# Which strain along [100] under uniaxial stress gives FeCoNi2B4 (Pm) the wanted transverse strain

At what strain along [100] under uniaxial stress does the transverse strain of FeCoNi2B4 (Pm) come to -0.51 % within 0.10 %? I determined this with PBEsol calculations in VASP 6.6.1. The available runs cover -3, -1.5, +1.5 and +3 % and nothing in between.

My first calculation is at -3 %. It gives 1.02 %. With the value too high, I used what is known from physics: a crystal that is stretched in one direction usually shrinks across it. That pointed me to +1.5 %, and the run gave -0.49 %. This result meets the target within the tolerance, and two runs were enough.